At which biaxial strain in the (001) plane does the density of states near the Fermi level of Fe3Co2Pt (P4/mmm) reach 1.02 states/eV per atom, within 0.01 states/eV per atom? This is answered here by calculations with PBEsol in GPAW. For reference, the available settings are -2.25, -1.5, -0.75 and 0 %, and no others.

The first run, at −2.25 %, gives 1.10 states/eV per atom. A value above the target at the outermost setting leaves settings on one side only. The next, −1.5 %, yields 1.06 states/eV per atom. From the last two runs, a linear estimate gives roughly −0.75 %. The next run is at −0.75 %, the nearest available setting, with a result of 1.02 states/eV per atom. The value is now close enough to 1.02 states/eV per atom, and the search ends after three runs.